This memo tracks a search on ZnS (zinc blende). The pressure is varied until the band gap is 2.195 eV within 0.020 eV. All runs use LDA in CP2K. The calculations cover 0, 2.5, 5, 7.5 and 10 GPa. No other settings are available.

The first run is at 7.5 GPa. It gives 2.402 eV. Too high. The direction is not yet known. A probe at 10 GPa gives 2.499 eV. By a straight line through the last two results, the target lies at about 2.2 GPa. Closest setting: 2.5 GPa. It gives 2.186 eV. This falls within the tolerance, and the search is done.